Using VASP with PBEsol, we look for the biaxial strain in the (001) plane at which the density of Li4ZrTiSi2O10 (P4mm) comes to 3.39 g/cm³, to within 0.01 g/cm³. At settings other than -2.4, -1.2, 0, +1.2 and +2.4 %, no runs can be done.

At 0 %, the first run gives 3.36 g/cm³. Next is −2.4 %, chosen because stretching a crystal usually lowers its density and the value so far is too low. It gives 3.42 g/cm³. From the last two results, a straight line suggests roughly −1.2 %. The nearest choice is −1.2 %, which gives 3.39 g/cm³. The target of 3.39 g/cm³ is met within the tolerance, and the search is complete after three runs.